At which pressure does the band gap of Sr2TiSnO6 (Fm-3m) reach 3.33 eV, within 0.01 eV? Calculations with vdW-DF-C09 in SIESTA 5.4.2 are used to find out. The accessible settings are limited to 0, 1.5, 3, 4.5 and 6 GPa.

A first calculation at 0 GPa yields 3.10 eV.
A value too low at the extreme setting leaves settings on one side only. Of these, 3 GPa comes next. Its result is 3.26 eV.
The last two runs, joined by a straight line, meet the target near 4.3 GPa. Of the available settings, 4.5 GPa is closest. It gives 3.31 eV.
The target has not yet been reached in this direction, so 6 GPa, further along, is tried next and gives 3.34 eV.
The result of 3.34 eV at 6 GPa lies within the tolerance. The search ends after four runs.

The table gives every run in order of execution.

| pressure (GPa) | band gap (eV) |
|---|---|
| 0 | 3.10 |
| 3 | 3.26 |
| 4.5 | 3.31 |
| 6 | 3.34 |